**Finding the biaxial strain in its plane that gives ZrSeS (single layer) the wanted mean nearest-neighbour distance**

At which biaxial strain in its plane does the mean nearest-neighbour distance of ZrSeS (single layer) come to 2.6393 Å, within 0.0008 Å? Calculations with SevenNet-0 in SevenNet answer this. Only the settings 0, +0.5, +1 and +2 % can be used for the calculations.

A first run at 0 % gives 2.6237 Å.

With the result too low, the choice of the next setting follows from the fact that stretching a crystal usually moves its atoms apart. Running +0.5 % gives 2.6276 Å.

From the last two runs, a linear estimate places the target near +2.00 %. The run at +2 %, the nearest available setting, gives 2.6398 Å.

This is within the tolerance, so the search ends here after three runs.

A complete record of the runs, kept in the order in which they were made, is given below.

```
strain (%)  mean nearest-neighbour distance (Å)
0                                        2.6237
0.5                                      2.6276
2                                        2.6398
```